Task: pick out, from 11 crystals that contain tungsten, one with a minimum direct gap of 2.26 eV (within 0.10 eV). The minimum direct gap comes from LDA runs in GPAW 26.7.0, one crystal per run.

The table shows the formation energy for every candidate, taken from earlier calculations.

```
candidate          formation energy (eV/atom)
ZrWO5 (I4mm)                          -2.8632
Cs4WSeO6 (P3)                         -1.8560
Sr2ZnWO6 (P2_1/c)                     -2.8363
WSiGeO6 (P2)                          -2.1081
W2TeSe2S (P3m1)                       -0.5635
WTeSe (P-6m2)                         -0.3368
Ca2ZnWO6 (I4/m)                       -2.7993
WMoSe4 (P-6m2)                        -0.6746
BeWO4 (F-43m)                         -2.6104
Sr2ZnWO6 (I4/m)                       -2.8372
Cs4WSO6 (P3)                          -2.0011
```

Earlier results for crystals that contain tungsten show a pattern. Those with a higher formation energy mostly have a smaller minimum direct gap. This guides our choice. Our first choice is WMoSe4. The calculation gives 1.39 eV. A lower formation energy should bring the value up. So we try Cs4WSeO6, at -1.8560 eV/atom. The result is 2.22 eV. This crystal meets the target of 2.26 eV. The search is complete.